### Selecting among crystals of space group P3_121 by their densities

This search targets a density of 6.1 g/cm³ (within 0.1 g/cm³) among 10 crystals of space group P3_121. I calculate candidates one by one with PET-OMat-S in UPET. For guidance, the table below gives the known mean atomic mass of each candidate.

| candidate | mean atomic mass (u) |
|---|---|
| GeO2 | 35 |
| CdTe | 120 |
| SnO2 | 50 |
| BaZnO2 | 59 |
| CoPO4 | 26 |
| CaLi2SiO4 | 18 |
| MgF2 | 21 |
| BeF2 | 16 |
| CO2 | 15 |
| SiO2 | 20 |

In earlier results for crystals of space group P3_121, candidates with a higher mean atomic mass mostly showed a higher density. I choose the next candidate accordingly.

CaLi2SiO4 is calculated first and gives 2.8 g/cm³. The value lies below the target, so I select CdTe, with a higher mean atomic mass of 120 u. I find 6.2 g/cm³. This crystal matches the target of 6.1 g/cm³ within the tolerance, so it is the one I was looking for. The search took two runs.